We looked for the pressure at which the lattice parameter b of W2MoSi6 (C222) comes to 7.81 Å, allowing a tolerance of 0.01 Å. Each run used PBEsol in GPAW. Bear in mind that we can only look at 0, 4, 8, 12 and 16 GPa, since those are the settings for which runs can be done here.

A first calculation at 16 GPa yields 7.77 Å. The value so far is too low. Since pressure usually shortens the lattice parameters, the next setting to try is 12 GPa, which gives 7.81 Å. That is close enough to the target of 7.81 Å, and the search ends.